Using GPAW and PBE, we search for the biaxial strain in the (001) plane at which GaInCu2Se4 (I-4) reaches a volume per atom of 24.30 Å³ within 0.04 Å³. Calculations are available only at the following settings: -2, -1, 0, +1 and +2 %.

A first calculation at 0 % returns 24.11 Å³. Recall that stretching a crystal usually gives it more volume. The value so far being too low, the next run takes +1 %, and the result is 24.28 Å³. That value lies close enough to the target of 24.30 Å³, and the search stops after two runs.